We have 10 crystals of space group Pmm2. We want one with a formation energy of −2.78 eV/atom, give or take 0.08 eV/atom. Each candidate is calculated in turn, using LDA in SIESTA 5.4.2. Before we start, here is the mean nearest-neighbour distance of each candidate, taken from earlier calculations.

\begin{tabular}{lr}
\hline
candidate & mean nearest-neighbour distance (Å) \\
\hline
In3Sb & 3.156 \\
In4SbAsN2 & 2.340 \\
In4SbAs3 & 2.648 \\
AlGaSbP & 2.453 \\
ScNbBr2N2 & 2.239 \\
CsRb5Au2Ge8 & 2.862 \\
CoNiSiGe & 2.332 \\
ScTaSn2O6 & 2.002 \\
ZnSn3O4 & 2.102 \\
CsTiSeO & 2.272 \\
\hline
\end{tabular}

For crystals of space group Pmm2, past results show a trend. When the mean nearest-neighbour distance is larger, the formation energy is mostly higher as well. We let this guide the search.

The first candidate is CsRb5Au2Ge8. Its formation energy comes out at −0.32 eV/atom. Since the value exceeds the target, the next candidate should have a smaller mean nearest-neighbour distance. This is ScTaSn2O6, at 2.002 Å, which yields −2.73 eV/atom. This crystal meets the target, −2.78 eV/atom, and we stop after two runs.